We look for a crystal with a mean nearest-neighbour distance of 1.97 Å, give or take 0.03 Å, among 11 crystals of space group I-42m. The calculations use PET-OMat-S in UPET and are done for one candidate at a time. To guide the search, we use the mean atomic mass of each candidate, which is already available:

| candidate | mean atomic mass (u) |
|---|---|
| ScAgSn2O6 | 48.6 |
| Zn4TeSe2S | 72.4 |
| LiAg2PS4 | 47.7 |
| Li3VO4 | 17.0 |
| AlAgHg2S4 | 83.0 |
| AlGaIn2N4 | 47.8 |
| Zr2HfVO8 | 45.0 |
| Ag2HgSiTe4 | 119.4 |
| Cr3P | 46.7 |
| Zn2AlAgTe4 | 97.0 |
| Li2GePbS4 | 52.7 |

We can be guided by a trend seen before in crystals of space group I-42m: those with a higher mean atomic mass mostly have a larger mean nearest-neighbour distance.

Starting with Li3VO4, we find a mean nearest-neighbour distance of 1.84 Å. Since the value is too low, we look for a higher mean atomic mass. Zr2HfVO8, at 45.0 u, gives 1.99 Å. This is the crystal we were looking for, so the search ends after two runs.